Screening crystals of three elements for a specified effective hole mass

Which of 12 crystals of three elements has an effective hole mass of 1.9 mₑ, within 0.1 mₑ? The effective hole mass is calculated for one candidate at a time with LDA in CP2K. The crystal structures had been relaxed beforehand with r2SCAN+D3(BJ). The table lists the band gap of every candidate, taken from earlier calculations.

| candidate | band gap (eV) |
|---|---|
| ScB6N7 (Fmm2) | 1.5 |
| Mo2TeS3 (Cm) | 0.8 |
| In2TeSe (C2/m) | 0.5 |
| MoTeS (R3m) | 0.4 |
| Ga3InSe4 (P3m1) | 0.4 |
| MoSeS (Cm) | 0.8 |
| Bi2SeO5 (Aem2) | 2.7 |
| ScB5N6 (P-62m) | 2.2 |
| Ga3InS4 (P3m1) | 1.1 |
| ZnGe2H6 (P2_1/c) | 2.4 |
| Ga4Se3S (P3m1) | 0.8 |
| B2PN (Amm2) | 1.0 |

Trend from earlier results, limited to crystals of three elements: larger band gap, mostly larger effective hole mass. Candidates are picked accordingly. Run 1 is Ga3InSe4. Its effective hole mass is 0.2 mₑ. This is too low, so the next candidate has a larger band gap: Bi2SeO5, with 2.7 eV. It gives 1.9 mₑ. It matches the target of 1.9 mₑ. Search complete after two runs.